Worked example: which of the crystals that contain lead has the wanted formation energy

Problem: which of 9 crystals that contain lead has a formation energy of -0.6005 eV/atom, within 0.0800 eV/atom? We calculate the formation energy one candidate at a time, with PW91 in VASP 6.6.1.

The following table lists the mean atomic mass of each candidate, which is known beforehand.

| candidate | mean atomic mass (u) |
|---|---|
| K4Pb2P2BrCl (Immm) | 75 |
| TiSnPb2O6 (Amm2) | 68 |
| TiSnPbC (P3m1) | 96 |
| TiNbPb2O6 (P4/mmm) | 65 |
| Pb4Te2SeS (P2/m) | 149 |
| BaHf2PbO6 (P4/mmm) | 80 |
| Cd2SnPb2Se5 (R3m) | 115 |
| TiSnPb2O6 (Pmm2) | 68 |
| HfTiPb2O6 (Pmm2) | 74 |

Among crystals that contain lead, a higher mean atomic mass mostly goes with a higher formation energy. This is known from earlier results. It helps us choose the next candidate.

The search begins with HfTiPb2O6, which gives -2.5268 eV/atom. We are below the target. We therefore move to a higher mean atomic mass. The candidate Cd2SnPb2Se5 has 115 u and gives -0.5182 eV/atom. The result exceeds the target. The next candidate should have a lower mean atomic mass. We take TiSnPbC, whose mean atomic mass is 96 u, and obtain 0.4853 eV/atom. With TiSnPbC, the search took a step backwards. The mean atomic mass is evidently not the only influence. We keep searching. We are above the target. We therefore move to a lower mean atomic mass. The candidate K4Pb2P2BrCl has 75 u and gives -0.6229 eV/atom. The tolerance is met. We have found the crystal after four runs.